Search among crystals of two elements for a wanted effective electron mass

The task was to find which of 9 crystals of two elements had an effective electron mass of 0.08 mₑ, within 0.02 mₑ. The effective electron mass was calculated with PBEsol in Elk 10.4.9 for one candidate at a time. The calculations started from crystal structures that had been relaxed with PBE.

Earlier calculations had given the minimum direct gap for every candidate. The values were as follows.

\begin{tabular}{lrr}
\hline
candidate & structure & minimum direct gap (eV) \\
\hline
Y2O3 & P-3m1 & 4.304 \\
AlN & wurtzite & 3.949 \\
MgO & rock salt & 4.407 \\
CdSe & wurtzite & 0.411 \\
Cs3Sb & Fm-3m & 0.897 \\
CaSe & rock salt & 2.910 \\
CaO & rock salt & 3.938 \\
CaTe & rock salt & 2.575 \\
CaS & rock salt & 3.076 \\
\hline
\end{tabular}

Previous results for crystals of two elements pointed to a larger effective electron mass in those with a larger minimum direct gap, and this served as the guide for the search.

We started with CaS, which gave 0.42 mₑ. Because the last result was too high, Cs3Sb, with a smaller minimum direct gap of 0.897 eV, was calculated next and gave 0.14 mₑ. A linear estimate from the last two results placed the target near a minimum direct gap of 0.430 eV. The closest remaining candidate was CdSe (0.411 eV), which gave 0.04 mₑ. The search ended without a match. From the results so far and the rule that guided the search, the wanted crystal was expected to have a minimum direct gap between 0.411 eV and 0.897 eV, but none of the untried candidates fell in that range. The closest result was that of CdSe, at 0.04 mₑ.